Which crystal, of 12 crystals that contain indium, reaches a mean nearest-neighbour distance of 2.1515 Å, within 0.0300 Å? Candidates are calculated singly with PBEsol in VASP. Known mean atomic mass of the candidates:

```
candidate             mean atomic mass (u)
La2TiInO6 (P4/mmm)                      54
Ga2In2Te3Se (Fmm2)                     104
Al3In2Sb2As3 (R3m)                      78
Al3Ga2In3P3N5 (Cm)                      45
Al2GaIn5Sb2P6 (Pm)                      70
Al2InAsP2 (Imm2)                        51
In4Br2N3Cl (Cm)                         70
In2Ag (antifluorite)                   113
In2SbP (P3m1)                           96
In2Au3Sb (C2/m)                        157
YAl2InN4 (I-4m2)                        39
VInO4 (P-42_1m)                         38
```

The choice is guided by earlier results for crystals that contain indium: where the mean atomic mass is higher, the mean nearest-neighbour distance is mostly larger as well.

The search starts with Al3In2Sb2As3, which gives 2.5489 Å.

Too high. Next comes VInO4, with a lower mean atomic mass of 38 u. Result: 1.8671 Å.

By a straight line through the two latest results, the target lies near a mean atomic mass of 55 u. La2TiInO6, at 54 u, is nearest and gives 2.1323 Å.

This is the crystal that was looked for, so the search ends.